Find the strain along [110] under uniaxial stress for which the mean nearest-neighbour distance of SnC (zinc blende) equals 2.1777 Å, within 0.0003 Å. The calculations use PBEsol and run in GPAW 26.7.0. The runs can be done at -1.6, -0.8, 0, +0.8 and +1.6 %. No other settings are possible.

Start with -0.8 %. The calculation returns 2.1714 Å.

We have a value that is too low. It is known that stretching a crystal usually moves its atoms apart. This points to 0 % as the next setting. That run gives 2.1769 Å.

This is closer, but the target is not yet reached. We go further, to +0.8 %. There we get 2.1777 Å.

This meets the target of 2.1777 Å within the tolerance. The search took three runs.